Which of the crystals of space group Pbca has the wanted mean nearest-neighbour distance

We look for a crystal among 10 crystals of space group Pbca whose mean nearest-neighbour distance is 2.68 Å, to within 0.03 Å. Candidates are calculated one by one with PET-OMat-S in UPET. The mean atomic mass of each candidate is already known and is listed below.

```
candidate	mean atomic mass (u)
HfO2	70.2
ZnSn	92.0
SiO2	20.0
MgSb	73.0
ZnBi	137.2
TiO2	26.6
SnO2	50.2
ZrO2	41.1
ZnAs	70.2
ZnSb	93.6
```

Earlier results for crystals of space group Pbca show that those with a higher mean atomic mass mostly have a larger mean nearest-neighbour distance. This guides the choice of the next candidate.

We start with SnO2. Its mean nearest-neighbour distance is 2.08 Å.

Too low. Moving to a higher mean atomic mass, the search takes ZnSn, at 92.0 u, which returns 2.70 Å.

The search therefore ends with this crystal.